Among 15 crystals that contain germanium, which one has a maximum zone-centre phonon frequency without LO shift of 241.0 cm⁻¹, within 20.0 cm⁻¹? I find out with SevenNet-l3i5 calculations in SevenNet, one crystal at a time.

For each candidate, the mean nearest-neighbour distance is known from earlier work, and I collect the values in the following table.

| candidate | mean nearest-neighbour distance (Å) |
|---|---|
| MgCo4Ge (P-6m2) | 2.394 |
| Hf3Co3SiGe2 (P-6) | 2.528 |
| Ti2Ni2SiGe (Pmn2_1) | 2.422 |
| GePb2C (P-4m2) | 2.500 |
| LuFe6Si3Ge3 (P-6m2) | 2.454 |
| Al2Co9Ge (P-3m1) | 2.519 |
| Ni2Ge3 (P-3m1) | 2.493 |
| Si5GeSnC5 (P3m1) | 1.955 |
| TiNiMo2Ge8 (Pm) | 2.576 |
| Ge4Sn5C (R3m) | 2.517 |
| CdGe2Te3 (P-3m1) | 3.014 |
| NiRu3Si3Ge (Pm) | 2.413 |
| SiGePb2O8 (Cmm2) | 1.907 |
| Zr3Co3Si2Ge (P-6) | 2.529 |
| Ge7Sn (P3m1) | 2.515 |

To pick candidates, I rely on what earlier results show for crystals that contain germanium: those with a larger mean nearest-neighbour distance mostly have a lower maximum zone-centre phonon frequency without LO shift.

The first candidate is Al2Co9Ge, and its maximum zone-centre phonon frequency without LO shift comes out as 298.8 cm⁻¹. Since the value is too high, I move to TiNiMo2Ge8, whose mean nearest-neighbour distance is larger at 2.576 Å. The result is 249.2 cm⁻¹. It matches the target of 241.0 cm⁻¹ within the tolerance, so this is the crystal I was looking for.